Setting the share of Hf replaced by Zr for a given lattice parameter c of Hf4NbC3N2 (Imm2)

The question is at which share of Hf replaced by Zr the lattice parameter c of Hf4NbC3N2 (Imm2) reaches 16.0423 Å, within 0.0090 Å. It is answered by PBEsol calculations in VASP 6.6.1. Runs can be performed at the following settings only: 0, 25, 50, 75 and 100 %.

The first run is made at 75 %, and 16.1656 Å is obtained. Too high a value is found, but one run does not show the direction. A second run at 25 % gives 16.0688 Å. A straight line through the last two runs reaches the target at about 11 %. The nearest available setting, 0 %, gives 16.0217 Å. The search ends without a setting inside the tolerance. Of the two neighbouring settings 0 % and 25 %, whose results enclose the target of 16.0423 Å, the closer one is 0 %, at 16.0217 Å. Linear interpolation between them places 16.0423 Å at about 11 %.